This search covers 12 crystals of space group Pm that contain phosphorus. The target is a formation energy of -0.237 eV/atom, within 0.020 eV/atom. We run SevenNet-l3i5 in SevenNet for one candidate at a time.

Below is the mean atomic mass of each candidate. These values are already known.

```
candidate	mean atomic mass (u)
Ga4Sb2AsP	79
TaWMo2As2P2	96
FeRuSiP	54
Ga4In4SbAs6P	84
In6SbAs3P2	91
Mn3FeP4	43
Al2Ga2PN3	33
Al3InPN3	34
Mn2Co4WMoP4	62
Mn3FeCo4P4	48
AlGa3PN3	39
Ga4In2SbAs4P	80
```

Among crystals of space group Pm that contain phosphorus, the formation energy is mostly higher where the mean atomic mass is higher. This is known from earlier results. We choose candidates with it in mind.

First we calculate Al2Ga2PN3. Its formation energy is -0.633 eV/atom.

This falls short. We try Ga4In2SbAs4P, with a higher mean atomic mass of 80 u. It gives -0.274 eV/atom.

A straight line through the last two results puts the target at a mean atomic mass of about 85 u. Of the crystals left, Ga4In4SbAs6P comes nearest, with 84 u. It gives -0.244 eV/atom.

This matches the target of -0.237 eV/atom. The search ends here.